I look for the biaxial strain in the (11-20) plane at which the density of Ti5CN4 (R-3m) comes to 5.543 g/cm³, within 0.009 g/cm³, using GFN1-xTB in tblite. My calculations cover -3, -2, -1 and 0 % and nothing else.

Starting at 0 %, I get 5.478 g/cm³. The value so far is too low. Since stretching a crystal usually lowers its density, I moved to -1 %, which gave 5.539 g/cm³. It meets the target of 5.543 g/cm³ within the tolerance, so I made no further runs.